To find the biaxial strain in the (001) plane at which MnCo2Si (Heusler) attains a strain normal to the plane of −2.40 %, within 0.30 %, we performed a series of LDA calculations with the unnamed code. Since runs are possible only at -2.4, -1.2, +1.2 and +2.4 %, the answer is restricted to these values.

The first calculation, at +1.2 %, gives −1.30 %. It is known that a crystal that is stretched in a plane usually gets thinner across it. As the current result was too high, this pointed to +2.4 % as the next setting, and the run there gave −2.51 %. This is close enough to the target of −2.40 % to fall within the tolerance, which ended the search. Interpolation between the existing runs indicates that exactly −2.40 % corresponds to a setting of about +2.29 %.